## Which of the crystals of two elements has the transverse speed of sound I want?

Which of 8 crystals of two elements has a transverse speed of sound of 1.400 km/s, within 0.060 km/s? I calculated the transverse speed of sound with PET-MAD-S 1.6 in UPET 0.3.1, one candidate at a time.

For every candidate, the mean atomic mass is already known:

| candidate | mean atomic mass (u) |
|---|---|
| PdSi (P2_13) | 67 |
| Al7Ir (Cmmm) | 48 |
| IrSi (P2_13) | 110 |
| Al3Rh (Cu3Au type) | 46 |
| Ge3Sn2 (Cm) | 91 |
| Al6Ag (R-3) | 39 |
| NaBr (NiAs type) | 51 |
| Lu2Y (R-3m) | 146 |

In earlier results for crystals of two elements, a higher mean atomic mass is mostly paired with a lower transverse speed of sound. I used that pattern to decide which candidate to try.

First up is PdSi, with a transverse speed of sound of 1.634 km/s.

That is too high, so next comes a crystal with a higher mean atomic mass: Ge3Sn2, with 91 u. It gives 2.272 km/s.

That step with Ge3Sn2 took me further from the target, which shows that the mean atomic mass is not everything. The search goes on. Since the value is too high, I chose Lu2Y, with a mean atomic mass of 146 u, which is higher. The result is 1.414 km/s.

This is the crystal I was looking for, and the search ends after three runs.